**Matching a target formation energy within a set of crystals that contain germanium**

We search 12 crystals that contain germanium for one with a formation energy of -0.5220 eV/atom to within 0.0700 eV/atom, running PBEsol calculations in the unnamed code one candidate at a time.

From earlier calculations we already know the volume per atom of each candidate:

| candidate | volume per atom (Å³) |
|---|---|
| NiGe (NiAs type) | 13.6 |
| GeSn (C2/m) | 22.6 |
| SiGe4 (I-4m2) | 22.2 |
| Si3Ge3SnC (Amm2) | 19.7 |
| Ge2CO6 (C2) | 11.1 |
| GePb4C3 (P-4m2) | 21.5 |
| V2GeC (P6_3/mmc) | 11.5 |
| Si3Ge4C (R3m) | 18.8 |
| WGeO5 (Cm) | 11.6 |
| Hf3TaSiGe (Ama2) | 17.8 |
| CoNi3Si3Ge (Pm) | 12.0 |
| YHf3Mn3Ge6 (P6mm) | 17.0 |

Earlier results give us a hint for crystals that contain germanium. Those whose volume per atom is larger mostly have a formation energy that is higher, so we pick candidates with that in mind. We start with NiGe, whose formation energy comes out as -0.3338 eV/atom. We need to come down, so we try a smaller volume per atom: CoNi3Si3Ge at 12.0 Å³, which gives -0.5416 eV/atom. With this result within the tolerance, we have found our crystal after two runs in total.